Using PBEsol in Quantum ESPRESSO, we calculate the surface energy of 13 films that contain niobium one by one until a value of 1.544 J/m², within 0.100 J/m², is found. The table below lists the mean nearest-neighbour distance of each candidate, as known from earlier calculations.

| candidate | crystal structure | film | mean nearest-neighbour distance (Å) |
|---|---|---|---|
| HfNbCN(11-20) | P-6m2 | 3.7 Å | 2.04 |
| HfTiNbN3(010) | Imm2 | 6.5 Å | 2.10 |
| NbSiC2(11-20) | P6_3mc | 8.0 Å | 1.90 |
| TaNbC(11-20) | P3m1 | 7.8 Å | 2.11 |
| NbCoO4(100) | C2/m | 5.8 Å | 1.89 |
| Ta5NbC3N3(010) | Amm2 | 4.5 Å | 2.01 |
| LaNbSi2O8(100) | I-4m2 | 3.4 Å | 1.72 |
| NbWMo2(010) | Cmmm | 9.0 Å | 2.68 |
| NbP2(100) | C2/m | 7.7 Å | 2.38 |
| NbCu(11-20) | NiAs type | 8.0 Å | 2.39 |
| NbC(110) | zinc blende | 6.8 Å | 2.02 |
| TiNbSi4(110) | F222 | 8.3 Å | 2.49 |
| NbAlO4(001) | C2/m | 12.3 Å | 1.86 |

We know from earlier results that, within films that contain niobium, a larger mean nearest-neighbour distance usually comes with a higher surface energy, and we let this guide the choice.

Our first calculation is for NbP2(100), and the result is 2.415 J/m². Since the value is too high, we choose HfTiNbN3(010), which has a smaller mean nearest-neighbour distance of 2.10 Å. The calculation yields 1.598 J/m². This is close enough to the target of 1.544 J/m², so this is the crystal we set out to find.